This memo tracks a search on SrV2P4O14 (P-1). The strain along [010] under uniaxial stress is varied until the transverse strain is 0.35 % within 0.07 %. All runs use PET-OMat-S+D3(BJ) in UPET. The run grid is fixed at -1.5, -0.75, +0.75 and +1.5 %. Points between these settings cannot be run.

First run, at +1.5 %: -0.55 %. It is known that a crystal that is stretched in one direction usually shrinks across it. The value is too low, so -0.75 % is the next setting. It gives 0.35 %. This falls within the tolerance, and the search is done.